**Finding the pressure at which Co (hcp) reaches a chosen change in volume per atom**

In this exercise we ask at which pressure the change in volume per atom of Co (hcp) reaches −5.253 %, within 1.000 %. We answer the question with PET-OMat-S calculations in UPET. Only 2.5, 5, 7.5 and 10 GPa are available as settings for the runs, and any answer must be chosen from among them.

As a starting point we take 5 GPa, and the result is −8.121 %.
The value lies below the target. Since one run does not show the direction, we try 2.5 GPa next, which gives −1.839 %.
The search ends without a match. The neighbouring settings 2.5 GPa and 5 GPa give results on either side of the target of −5.253 %, but neither falls within the tolerance. The closer of the two is 5 GPa, with −8.121 %, and a straight line between the two results would reach the target at about 3.9 GPa.